Task: find which of 14 crystals of space group P4/mmm has a Debye temperature of 610.86 K, within 20.00 K. The Debye temperature is calculated for one candidate at a time with PET-MAD-S 1.6 in UPET 0.3.1.

Table of mean nearest-neighbour distances for all candidates, taken from earlier calculations:

| candidate | mean nearest-neighbour distance (Å) |
|---|---|
| SnPbTeS | 3.088 |
| HfWO4 | 2.143 |
| K2AlF5 | 2.047 |
| Al2CoRu | 2.526 |
| Hg3PtTeSe3 | 2.836 |
| TiCuRu2 | 2.607 |
| La2MgZn | 3.348 |
| PtPb3TeSe3 | 2.964 |
| KWN2F | 2.163 |
| TaNbCN | 2.222 |
| W3MoO12 | 1.895 |
| HfTaC2 | 2.268 |
| CsRbMg2F6 | 2.220 |
| Cs2AgAsCl6 | 2.733 |

Earlier results for crystals of space group P4/mmm show that those with a larger mean nearest-neighbour distance mostly have a lower Debye temperature. This guides the choice of candidates.

First candidate: HfWO4. Calculated Debye temperature: 542.77 K. This is too low, so a crystal with a smaller mean nearest-neighbour distance is next: W3MoO12, with 1.895 Å. It gives 593.05 K. The value agrees with 610.86 K within tolerance, which identifies this crystal as the one being searched for.